Which of 11 crystals that contain vanadium has a density of 4.192 g/cm³, within 0.200 g/cm³? To answer this, r2SCAN+rVV10 calculations are run in the unnamed code on one candidate after another.

For all candidates the mean atomic mass is available in advance, as shown below.

```
candidate                 mean atomic mass (u)
V4C3O (Cmmm)                             31.98
VClO (Pmmn)                              34.13
V2RuWO10 (Pmn2_1)                        39.06
VW3Te4Se4 (P3m1)                        119.06
ScNb2VB4 (Amm2)                          40.62
V2CrRh5 (Amm2)                           83.55
VCoCu (Imm2)                             57.81
NbVO5 (Cm)                               31.98
V2CoO4 (spinel)                          32.12
SrVO3 (cubic perovskite)                 37.31
ScNb2VB4 (P1)                            40.62
```

Among crystals that contain vanadium, earlier results show that those with a higher mean atomic mass mostly also have a higher density. This trend guided the choice of candidates. As a starting point, V2CrRh5 is calculated, giving a density of 10.424 g/cm³. This is too high, so a crystal with a lower mean atomic mass is tried next: NbVO5, whose mean atomic mass is 31.98 u. It gives 4.095 g/cm³. Since this lies within the tolerance, the crystal in question is the one sought, and the search stops after two runs.